Calculations with PBE+D3(BJ) in GPAW 26.7.0 locate the biaxial strain in the (0001) plane that brings the band gap of Zn3TeSeS (P3m1) to 0.479 eV, within 0.005 eV. The runs are restricted to -1.5, -0.75, 0, +0.75 and +1.5 %.

The search starts at 0 %, with 0.438 eV. To learn which way raises the value, which is too low, a second run at −0.75 % follows, with 0.411 eV.

The last step went the wrong way, so +0.75 %, on the other side, is next, giving 0.461 eV. A linear estimate places the target at about +1.29 %. The run at the nearest setting, +1.5 %, yields 0.481 eV. This meets the target within the tolerance and concludes the search.